The search seeks, among 12 crystals of four elements, one with a shear modulus of 193.6 GPa to within 7.0 GPa, calculating each candidate in turn with PET-MAD-S 1.6 in UPET 0.3.1. Earlier calculations give the following volumes per atom for the candidates.

<table>
<tr><th>candidate</th><th>volume per atom (Å³)</th></tr>
<tr><td>Pd3PtSi3Ge (Pm)</td><td>15.2</td></tr>
<tr><td>Lu6ZnInC2 (P4/mmm)</td><td>20.9</td></tr>
<tr><td>TiW2CN2 (P-6m2)</td><td>10.1</td></tr>
<tr><td>Ti2Nb2C3N (I4/mmm)</td><td>10.6</td></tr>
<tr><td>GaIn5BiP5 (Pmm2)</td><td>26.5</td></tr>
<tr><td>Zr2Hf2AsC3 (R-3m)</td><td>14.4</td></tr>
<tr><td>VW2CN2 (Cm)</td><td>9.8</td></tr>
<tr><td>Ti4AlInN2 (P-6m2)</td><td>13.8</td></tr>
<tr><td>YScIn2N4 (P3m1)</td><td>15.8</td></tr>
<tr><td>VMoSi3Ge (Amm2)</td><td>13.3</td></tr>
<tr><td>In6Sb3As2P (Pm)</td><td>31.0</td></tr>
<tr><td>Sc2AlInN4 (C2/m)</td><td>10.9</td></tr>
</table>

The choice is guided by earlier results for crystals of four elements, in which the shear modulus is mostly lower where the volume per atom is larger.

The first calculation, of Zr2Hf2AsC3, yields 130.8 GPa. Since the value is too low, TiW2CN2 follows, with its smaller volume per atom of 10.1 Å³. The result is 196.5 GPa. This crystal is therefore the one sought, and the search ends.